### Searching crystals that contain nickel for a wanted Young's modulus

Which of 15 crystals that contain nickel has a Young's modulus of 267.78 GPa, within 6.00 GPa? We calculate the Young's modulus with PET-OMat-S in UPET, one candidate at a time.

The table below gives the volume per atom for each candidate, taken from earlier calculations.

| candidate | structure | volume per atom (Å³) |
|---|---|---|
| NiIr | P4/mmm | 12.72 |
| HfCoNiSi2 | F222 | 13.44 |
| TiNiSiGe | Pmn2_1 | 13.88 |
| Al3Fe2Ni3 | Amm2 | 11.83 |
| Al4NiPd | P4/mmm | 16.34 |
| La2Ni2Sn | P4/mbm | 22.52 |
| HfNiSi2 | Pmn2_1 | 14.21 |
| Al3FeNi3Cu | P4mm | 11.72 |
| Ni2Pd2Ir4Si5Ge3 | Pm | 14.65 |
| CoNiRu2Si8 | R3m | 14.16 |
| Al8Co3Ni4Rh | P4/mmm | 12.09 |
| MnCo2Ni4Pd | Pmm2 | 11.62 |
| Fe7Ni | C2/m | 11.49 |
| MnFeNi9Pt | P4mm | 11.48 |
| Ni2SeS | R3m | 14.91 |

Earlier results for crystals that contain nickel show that those with a larger volume per atom mostly have a lower Young's modulus. We use this to guide the choice among the candidates. First up is NiIr. Its Young's modulus is 322.18 GPa. We are too high, which points to a crystal with a larger volume per atom. With 14.91 Å³, Ni2SeS fits, and it gives 127.97 GPa. From a straight line through the previous two results, the target should sit at a volume per atom near 13.33 Å³. The best match left is HfCoNiSi2, whose volume per atom is 13.44 Å³, and it gives 205.15 GPa. At this point the search has run out of candidates. Based on what we have computed and on the rule we followed, a crystal with a volume per atom between 12.72 Å³ and 13.44 Å³ is what we need, yet no untried candidate has one. Of everything computed in three runs, NiIr came closest with 322.18 GPa.